Which of 12 crystals that contain phosphorus has a longitudinal speed of sound of 7.17 km/s, within 0.10 km/s? Calculations in SevenNet with SevenNet-l3i5 answer this, one candidate after another. We already have the mean nearest-neighbour distance of each candidate from earlier calculations. The values are as follows.

```
candidate           mean nearest-neighbour distance (Å)
Ru2SiP (Pmc2_1)                                  2.3533
Sc5Al2P7 (C2/m)                                  2.5699
Zn2Ge2As3P (C2)                                  2.4182
AlB2P3 (Imm2)                                    2.0303
B6Sb3As2P (P31m)                                 2.0828
Al2In4As3P3 (P3m1)                               2.5322
GaB3Sb2P2 (R3m)                                  2.1056
BaSrHgP2 (Cmc2_1)                                2.8339
ZrCuP (P-62m)                                    2.5211
CdGeAsP (R3m)                                    2.4359
Zn2PCl (P-6m2)                                   2.4541
Ga4In4As3P5 (Cm)                                 2.4674
```

For crystals that contain phosphorus, earlier results link mean nearest-neighbour distance and longitudinal speed of sound. When the mean nearest-neighbour distance is larger, the longitudinal speed of sound is mostly lower. This guides the search.

The first candidate is Ru2SiP. Its longitudinal speed of sound comes out at 5.08 km/s. The value is too low. We therefore choose a crystal with a smaller mean nearest-neighbour distance. That crystal is AlB2P3, with 2.0303 Å. It gives 9.33 km/s. A straight line through the last two results puts the target at a mean nearest-neighbour distance of about 2.1945 Å. Among the remaining candidates, GaB3Sb2P2 comes nearest, at 2.1056 Å. It gives 5.78 km/s. By a straight line through the last two results, the target lies near a mean nearest-neighbour distance of 2.0761 Å. We take B6Sb3As2P, whose mean nearest-neighbour distance of 2.0828 Å is closest among those left. It gives 6.30 km/s. This search did not find a suitable crystal. For the target of 7.17 km/s, the wanted mean nearest-neighbour distance should lie between 2.0303 Å and 2.0828 Å. This range follows from the results so far and from the rule used in the search. No candidate still to be tried falls in it. The closest result in four runs was 6.30 km/s, found for B6Sb3As2P.